# A search by density of states near the Fermi level among crystals that contain niobium

Which of these 10 crystals that contain niobium has a density of states near the Fermi level of 1.18 states/eV per atom, within 0.03 states/eV per atom? Each candidate is calculated in turn, with PBE in CP2K.

Below is the volume per atom for each candidate, taken from earlier calculations.

```
candidate,volume per atom (Å³)
NbRu2Mo (P4mm),15.86
HfTiNbN3 (Imm2),10.72
NbCrSiC (Pmm2),12.43
NbSi2Ge2C (Imm2),18.13
Nb3Al (Pm-3n),17.51
NbMoCN (Pm),10.80
ZrHfTaNb2N5 (Imm2),11.17
ZrNbCN (P3m1),11.83
NbRu (P4/mmm),15.98
TiNbC2 (R-3m),10.70
```

Earlier data on crystals that contain niobium help here. Those with a larger volume per atom tend to have a higher density of states near the Fermi level. So the volume per atom points to the next candidate.

1. ZrHfTaNb2N5 is calculated first. It gives 0.38 states/eV per atom.
2. The result is below the target. So the next pick is NbRu2Mo, with a larger volume per atom of 15.86 Å³. It gives 1.16 states/eV per atom.

This is the crystal that was sought.